Adjusting biaxial strain in the (010) plane to reach a target strain normal to the plane for Pb4Te2SeS (Pmm2)

Question: at which biaxial strain in the (010) plane does the strain normal to the plane of Pb4Te2SeS (Pmm2) reach −0.10 %, within 0.02 %? Answered with r2SCAN calculations in VASP. Only the settings -1.6, -0.8, +0.8 and +1.6 % are open for runs.

The first run, at −0.8 %, gives 0.14 %. So far the result is too high. Because a crystal that is stretched in a plane usually gets thinner across it, the search moves to +1.6 %. The result there is −0.23 %. On a straight line through the last two runs, the target falls at about +0.76 %. The run at +0.8 %, closest to that, gives −0.10 %. This is within the tolerance, so the search ends.